I searched 13 films that contain yttrium for an ionisation energy of 4.30 eV, allowing 0.10 eV. The calculations were made with HSE06@PBE in GPAW, one candidate after another. All structures had first been relaxed with PBEsol, and the calculations were made on those.

For each candidate, the band gap has been calculated previously and is given in the following table.

| candidate | crystal structure | film | band gap (eV) |
|---|---|---|---|
| YGaO3(001) | C2/m | 6.0 Å | 3.821 |
| NaLiY2Se4(010) | C2/m | 10.1 Å | 2.464 |
| LuYO3(11-20) | P3m1 | 7.2 Å | 4.335 |
| YAl2InN4(010) | – | 12 Å, Y at the surface | 1.904 |
| Y2Si2O7(010) | P2_1/c | 5.4 Å | 5.476 |
| Y3Al3S2O7(11-20) | – | 8 Å, S at the surface | 4.437 |
| LiYO2(010) | P2_1/c | 9.1 Å | 4.416 |
| YHSe(11-20) | P-6m2 | 9.5 Å | 2.524 |
| NaYSO(11-20) | P3m1 | 6.4 Å | 3.719 |
| Ba2YNbO6(110) | Fm-3m | 11.9 Å | 3.960 |
| LaLuY2O6(11-20) | P3m1 | 3.7 Å | 4.339 |
| YTlBr4(010) | Cmmm | 10.5 Å | 4.353 |
| Y2AlGaN4(010) | Cm | 8.7 Å | 2.426 |

Earlier results for films that contain yttrium show that those with a larger band gap mostly have a higher ionisation energy. I used this to guide the choice of candidates.

The first calculation, for NaYSO(11-20), gave 5.56 eV. This value is too high. A smaller band gap was called for, so I chose YHSe(11-20), at 2.524 eV, which gave 5.25 eV. To bring the value down, the next crystal needed a smaller band gap. I took YAl2InN4(010), with 1.904 eV, and the result was 3.83 eV. A straight line through the last two results puts the target at a band gap of about 2.109 eV. Of the candidates left, Y2AlGaN4(010) comes nearest, at 2.426 eV, and it gave 4.30 eV. The search can stop here, as this crystal matches the target value, 4.30 eV.